The aim was to find the share of O replaced by S at which the formation energy of ScBO3 (R-3c) reached −2.34 eV/atom, within 0.09 eV/atom. This was done with PBE calculations in CP2K 2026.2. Only the settings 0, 33.3, 66.7, 83.3 and 100 % were available for the runs.

The first run, at 0 %, gave −3.00 eV/atom. At the outermost setting the value was too low. This left the settings on one side only, and of these 33.3 % was taken next. It gave −2.33 eV/atom. The run at 33.3 % gave −2.33 eV/atom, which met the target of −2.34 eV/atom after two runs in all. Interpolating between the runs, exactly −2.34 eV/atom would have been reached at about 32.8 %.